For Sc3Ga2N5 (I4/mmm), the share of Ga replaced by Y is sought that gives a density of 5.40 g/cm³ to within 0.02 g/cm³. Each setting is evaluated with PET-MAD-S 1.6 in UPET 0.3.1. Runs can be carried out at 0, 25, 50, 75 and 100 %, and at no other settings.

At 75 %, the initial calculation yields 5.02 g/cm³. This is below the target, and a single run does not show in which direction to move, so a second run is made at 50 %. It gives 5.14 g/cm³. The last step moved in the right direction but not far enough. A run further on, at 0 %, gives 5.40 g/cm³. Since the target of 5.40 g/cm³ is met within the tolerance, the search stops here.